**Finding the biaxial strain in the (001) plane that gives Ba3ZrTi2O9 (P4mm) a wanted band gap**

The question here concerns Ba3ZrTi2O9 (P4mm): what biaxial strain in the (001) plane brings its band gap to 1.66 eV, give or take 0.01 eV? Calculations with PBE, carried out in CP2K, provide the answer. The structures used here were not relaxed with the same method but had been relaxed beforehand with PBEsol. In answering it, we can draw only on calculations at 0, +0.75, +1.5 and +2.25 %, the settings at which runs are possible.

The first run, at +0.75 %, gives 1.74 eV. Because the value exceeds the target and one point alone does not reveal the trend, we add a run at 0 %, which yields 1.81 eV. From the last two points, a straight line hits the target at about +1.61 %. Running at +1.5 %, as close as the settings allow, yields 1.70 eV. The linear estimate based on the two most recent runs is about +2.05 %. Since +2.25 % is the nearest setting available, we calculate there and find 1.66 eV. This meets the target of 1.66 eV within the tolerance, and so the search is finished.

All of the calculations mentioned above appear in the table below, listed in the order in which they were run.

\begin{tabular}{lr}
\hline
strain (\%) & band gap (eV) \\
\hline
0.75 & 1.74 \\
0 & 1.81 \\
1.5 & 1.70 \\
2.25 & 1.66 \\
\hline
\end{tabular}